Calculations in VASP with PBE are used here. They should find the thickness of a film with (111) faces at which K2S (antifluorite) reaches a minimum direct gap of 2.108 eV, within 0.008 eV. Only a limited set of settings is available. It consists of 4.3, 8.6, 12.9 and 17.2 Å.

First try: 4.3 Å. This gives 2.011 eV.

Because the first run sat at the end of the range and came out too low, only one side can be searched. 8.6 Å is tried next. It yields 2.104 eV.

That is close enough to 2.108 eV. The search stops after two runs.